# Finding the pressure that gives CdCu2SiSe2S2 (Fmm2) a desired lattice parameter c

We ask at which pressure the lattice parameter c of CdCu2SiSe2S2 (Fmm2) reaches 10.568 Å, within 0.007 Å, and answer this with HSE06 calculations in the unnamed code. Runs are available at 0, 0.5, 1 and 2 GPa and at no other settings.

Our first calculation was done at 0 GPa. It yields 10.694 Å. The value so far is too high. Since pressure usually shortens the lattice parameters, the next run moved to 0.5 GPa, which gave 10.660 Å. From a straight line through the last pair of results, the target should be reached near 1.85 GPa. The nearest setting available to us is 2 GPa, and it yields 10.564 Å. This meets the target of 10.568 Å within the tolerance, which concludes the search.